Selecting a crystal by its Young's modulus from among crystals of three elements

The task is to find, among 10 crystals of three elements, a crystal with a Young's modulus of 190.8 GPa, within 3.0 GPa. Candidates are calculated one after another with PBE+D3(BJ) in the unnamed plane-wave code.

Values of the volume per atom from earlier calculations are available for all candidates and are listed below.

```
candidate,volume per atom (Å³)
Au2BrF (I4_1md),22.16
Zr3PtSe8 (P-3m1),23.35
Mo4Te3Se5 (Pm),21.51
In4Se3S3 (P2/m),24.13
NbSnS4 (P2/m),21.12
MgCdI4 (C2/m),34.57
MgSnO2 (Pm),16.96
Re2TeSe3 (P-3m1),20.10
SiPbO3 (Cmcm),11.20
Bi3Te2Se (P-3m1),32.13
```

In earlier results for crystals of three elements, the volume per atom and the Young's modulus mostly move in opposite directions: a larger volume per atom goes with a lower Young's modulus. This is used to select the next candidate.

1. For Zr3PtSe8, taken first, the result is 54.4 GPa.
2. This is too low, so a crystal with a smaller volume per atom is chosen next: SiPbO3, with a volume per atom of 11.20 Å³. It gives 191.6 GPa.

This agrees with the target of 190.8 GPa within the tolerance, which identifies the crystal sought after two runs.